The question is at which biaxial strain in the (001) plane the minimum direct gap of MgGeN2 (Pna2_1) reaches 2.500 eV, within 0.030 eV. I approached it with vdW-DF-cx calculations in SIESTA. Structural relaxation was carried out separately, with PBEsol, prior to these calculations. Runs are possible at 0, +1, +2 and +3 % and at no other settings.

At 0 %, the calculation gives 2.855 eV.

An extreme setting was used first, and the value it produced is too high. The remaining options are all on one side, so the next run is at +2 %, with the result 2.506 eV.

This meets the target within the tolerance. The search is complete after two runs.